Biaxial strain in the (11-20) plane and the band gap of MoSe2 (P6_3/mmc)

For MoSe2 (P6_3/mmc), we look for the biaxial strain in the (11-20) plane at which the band gap equals 1.03 eV within a tolerance of 0.01 eV. The answer is found by running r2SCAN+D3(BJ) calculations in the unnamed code at several settings. The settings available for runs are -3, -1.5, 0, +1.5 and +3 %, and each run uses exactly one of them.

A first calculation at 0 % returns 0.98 eV. The value is below the target. Since one run alone does not tell in which direction to go, a second one follows at +3 %, giving 1.07 eV. A linear estimate from the last two runs places the target near +1.7 %, so the next run is made at the nearest available setting, +1.5 %. It yields 1.03 eV. This is within the tolerance of the target, so the search ended here after three runs.